Which pressure gives AlIn6Sb4P3 (R3m) a lattice parameter a of 4.3780 Å? The tolerance is 0.0020 Å. Runs with PBEsol in the unnamed code settle this. Each run must use one of the settings 0, 0.5, 1 and 1.5 GPa.

Starting at 0.5 GPa gives a value of 4.3635 Å. The value so far is too low. It is known that pressure usually shortens the lattice parameters. The next setting is chosen on the side this points to. That setting is 0 GPa. It gives 4.3775 Å. This value counts as a match for the target of 4.3780 Å. The search ends here.